This page records a search for the biaxial strain in the (001) plane that brings the Fermi velocity of NaIn (Fd-3m) to 7.491 ×10⁵ m/s (tolerance 0.020 ×10⁵ m/s), using r2SCAN as implemented in the unnamed plane-wave code. The setting may take the values -1.2, 0, +1.2 and +2.4 % and no others.

The first run, at +1.2 %, gives 7.229 ×10⁵ m/s. The result lies too low, and one run alone does not indicate the direction of change. A second calculation at 0 % yields 7.111 ×10⁵ m/s. Since the last change was in the wrong direction, +2.4 % is tried instead and yields 7.483 ×10⁵ m/s. The tolerance is satisfied with this run, which concludes the search after three runs.